The aim is to find the strain along [010] under uniaxial stress at which PbO (Pbcm) has a median optical transition energy of 6.35 eV, to within 0.01 eV. Calculations were carried out with r2SCAN+rVV10 (shifted to the DD-RSH-CAM gap) in VASP. Runs can be carried out at -1, 0, +1 and +2 % and at no other settings.

Starting at +2 %, the calculation returns 6.41 eV. With the first run at the outermost setting and its value too high, only settings on the opposite side are left to consider. The next run, at +1 %, gives 6.38 eV. The last two runs, joined by a straight line, point to approximately 0.0 %. At 0 %, the closest available setting, the value is 6.35 eV. As this lies within the tolerance around the target value, 6.35 eV, the search stops here after three runs.